**The biaxial strain in the (111) plane at which CsSnI3 (cubic perovskite) attains a prescribed minimum direct gap**

The biaxial strain in the (111) plane is varied until the minimum direct gap of CsSnI3 (cubic perovskite) lies within 0.01 eV of 1.06 eV. The minimum direct gap is obtained with B3PW91 in PySCF 2.15.1. The geometries used here come from an earlier relaxation with PBEsol. Only the settings -2.4, -1.6, -0.8 and 0 % are available for calculation.

The first run, at 0 %, gives 1.14 eV. At the starting setting, which lies at one end of the range, the value came out too high. All remaining candidates lie on one side of this setting. Of these, -0.8 % was run next. Its result is 1.10 eV. A linear estimate from the last two runs places the target near -1.60 %. The run at -1.6 %, the nearest available setting, gives 1.06 eV. The target is met within the tolerance. The search ends with this run.